Selection among crystals of space group R3 that contain oxygen by band gap

Among 12 crystals of space group R3 that contain oxygen, one with a band gap of 2.836 eV is sought. The tolerance is 0.100 eV. Calculations run one by one with FLEUR MaX-R8.1 and WC. These calculations start from structures relaxed with PBE. The mean atomic mass of each candidate is already known. The table lists it.

```
candidate,mean atomic mass (u)
AlIn3O6,46.74
CaSc2SnO6,34.47
ScAl2GaO6,26.46
Al2GaInO6,33.45
NaLiTaNbO6,39.98
MgHf2CdO6,58.97
MgZnSi2O6,24.18
ZrHfCd2O6,59.05
Cd2GeSnO6,51.22
AlBi3O6,74.99
ScInBi2O6,67.37
Lu2AlGaO6,54.26
```

For crystals of space group R3 that contain oxygen, the mean atomic mass and the band gap tend to move in opposite directions. A higher mean atomic mass usually means a smaller band gap. The search uses this pattern.

1. The first candidate is AlBi3O6. Its band gap comes out as 2.267 eV.
2. The value is too low. The search moves to a lower mean atomic mass. For ScInBi2O6, with 67.37 u, the result is 2.855 eV.

This is the crystal sought. The search stops after two runs.